A longitudinal speed of sound of 3.986 km/s, within 0.100 km/s, is the target. The 10 candidates are crystals that contain germanium, and each is calculated individually with MACE-MPA-0 in MACE. For each candidate, the volume per atom is available from earlier calculations. The table that follows gives these values.

| candidate | structure | volume per atom (Å³) |
|---|---|---|
| WMoSi2Ge2 | P4mm | 14.4 |
| NbGeO4 | Cmmm | 11.1 |
| Ge3Sn2Te4Se | R3m | 29.5 |
| Si4Ge3Sn2C | Cm | 21.3 |
| GeSn3O8 | Cmmm | 11.8 |
| SiGeSn2 | Pm | 28.2 |
| W2GeC | P6_3/mmc | 13.0 |
| Ta10Si3Ge3 | Fmm2 | 16.2 |
| PdIr3SiGe3 | Pm | 15.7 |
| Co2NiIrGe4 | Pm | 14.1 |

For crystals that contain germanium, earlier results link volume per atom and longitudinal speed of sound. Those with a larger volume per atom mostly have a lower longitudinal speed of sound. This relation guides the choice. Beginning with Ta10Si3Ge3, the calculated longitudinal speed of sound is 5.578 km/s. The result is above the target. The next candidate, Si4Ge3Sn2C, has a larger volume per atom of 21.3 Å³ and gives 4.838 km/s. A straight line through the last two results puts the target at a volume per atom of about 27.2 Å³. Of the crystals left, SiGeSn2 comes nearest (28.2 Å³) and gives 3.971 km/s. With this result, the target of 3.986 km/s is met within the tolerance. The crystal sought has thus been found.